The question here is which of 10 crystals that contain titanium has a density of 5.6 g/cm³, to within 0.2 g/cm³. We calculate the density for one candidate at a time with PBE in VASP.

Below, each candidate is listed with its known mean atomic mass.

```
candidate,mean atomic mass (u)
YTiTe3 (P6/mmm),104
K2Ti (I4/mmm),42
Ti2SeS (P4/mmm),52
TiTe3 (P6/mmm),108
Ti2Te2S (P-3m1),77
TiB2 (fluorite),23
Ca2Ti (P4/nmm),43
Ti2Hg (P4/mmm),99
YbTi3 (Fm-3m),79
TiGa3Se2 (P6/mmm),69
```

Previous results for crystals that contain titanium point to a trend: a higher mean atomic mass mostly comes with a higher density. The search follows this trend. The search begins with TiGa3Se2, giving 3.4 g/cm³. Since the value is too low, a crystal with a higher mean atomic mass comes next. That is Ti2Hg, at 99 u, and it yields 8.5 g/cm³. The linear estimate from the last two results is a mean atomic mass of about 82 u. The closest remaining candidate is YbTi3, at 79 u, which gives 6.7 g/cm³. From a straight line through the last two results, the mean atomic mass we want is about 67 u. The nearest remaining candidate is Ti2Te2S (77 u), giving 5.5 g/cm³. This is the crystal we were looking for, so the search ends here.